Finding the strain along [010] under uniaxial stress that gives CsB2C6 (Amm2) the wanted volume per atom

We seek the strain along [010] under uniaxial stress at which CsB2C6 (Amm2) attains a volume per atom of 16.04 Å³ to within 0.02 Å³, determining it through PET-OMat-S calculations in UPET 0.3.1. Calculations are available only at -1.6, -0.8, 0, +0.8 and +1.6 %, so the answer has to be drawn from these settings.

At 0 %, the initial calculation yields 15.85 Å³. The result so far was too low, and since stretching a crystal usually gives it more volume, the next run used +0.8 %, which gave 15.94 Å³. A linear estimate based on the two latest runs gives roughly +1.69 %, and the calculation at the closest available setting, +1.6 %, returns 16.03 Å³. The search is complete after three runs: +1.6 % gives 16.03 Å³, which meets the target.